# CuScO2 (R-3m): matching a target mean nearest-neighbour distance by varying the strain along [0001] under uniaxial stress

The question was at which strain along [0001] under uniaxial stress the mean nearest-neighbour distance of CuScO2 (R-3m) reached 1.928 Å, within 0.002 Å. We answered it with PBE calculations in Quantum ESPRESSO 7.5. The answer had to come from runs at -1.2, 0, +1.2 and +2.4 %. Those were the only settings allowed.

We started at 0 %. The result was 1.915 Å. So far the result was too low. It is known that stretching a crystal usually moves its atoms apart. That pointed to +2.4 % as the next setting. The run gave 1.939 Å. From the last two runs, a straight line gave about +1.3 %. We took +1.2 %, the closest available. It gave 1.927 Å. That met the tolerance. The search was over after three runs.